We looked for the share of O replaced by S at which ZnO (wurtzite) has a mean nearest-neighbour distance of 2.0720 Å, to within 0.0200 Å, using r2SCAN in the unnamed code. Runs were only possible at 0, 12.5, 50, 75 and 100 %.

We started at 12.5 %, which gave 1.9925 Å. The value was below the target. Since the direction was not yet known, we tried 50 % next and got 2.0697 Å. That result met the target of 2.0720 Å, and no further runs were made.